We seek the pressure for which the calculated lattice parameter a of BaAl4 (I4/mmm) equals 4.3674 Å within 0.0100 Å. All runs use r2SCAN in VASP. Runs can be carried out at 0, 2, 4 and 8 GPa, and at no other setting.

A first calculation at 0 GPa gives 4.5676 Å. The value so far is too high. Since pressure usually shortens the lattice parameters, the next setting is 4 GPa, which gives 4.4584 Å.

A straight line through the last two points puts the target near 7.3 GPa. We run at 8 GPa, the nearest available setting, and obtain 4.3664 Å. This agrees with the target of 4.3674 Å to within the tolerance, which ends the search after three runs.